The task is to find which of 12 sheets that contain sulfur has an electron affinity of 4.09 eV, within 0.06 eV. For this, the electron affinity of one candidate after another is calculated with HSE03, using VASP 6.6.1. For the relaxation of the crystal structures, which was done before these calculations, PBE+D3(BJ) had been used. The band gap of each candidate is known from earlier calculations and is listed in the following table.

| candidate | form | band gap (eV) |
|---|---|---|
| GeSnSe2S2 | 2 layers | 0.7 |
| MoS2 | turned 180°, S over a hollow | 1.7 |
| Hf2TiSnS8 | single layer | 1.3 |
| PtS2 | 3 layers | 1.0 |
| TiS2 | single layer | 0.4 |
| GaInSeS | 4 layers | 1.4 |
| GeSeS | 2 layers | 0.3 |
| Bi2S3 | 2 layers | 1.1 |
| InS | turned 180°, S over a hollow | 2.0 |
| Hf2TiS6 | 2 layers | 1.1 |
| WS2 | 2 layers | 1.8 |
| HfSeS | 4 layers | 1.1 |

The choice of candidates can be guided by earlier results for sheets that contain sulfur. In those, the electron affinity was mostly smaller when the band gap was larger. To begin with, the electron affinity of GaInSeS is calculated. It is 4.48 eV. This result is too high, so a crystal with a larger band gap is chosen next: MoS2, whose band gap is 1.7 eV. It gives 4.06 eV. This crystal is therefore the one that was looked for, and the search is complete.